**Tuning the in-plane stress of Yb2SO (P4/mmm) through the biaxial strain in the (001) plane**

The question was what biaxial strain in the (001) plane brings the in-plane stress of Yb2SO (P4/mmm) to -2.5 GPa, give or take 0.5 GPa. I searched for the answer with PBEsol in VASP. Runs are possible only at -2, -1, +1 and +2 %.

The first calculation was at +1 %. It came out at 2.2 GPa. The last result was too high, and since more stretching needs more tensile stress, -2 % was the sensible next setting. That run gave -5.4 GPa. Following a straight line through the last two results, I expected the target near -0.9 %. So I tried -1 %, the nearest setting, and got -2.5 GPa. That falls within the tolerance, so I did not need further runs. It took three runs in all.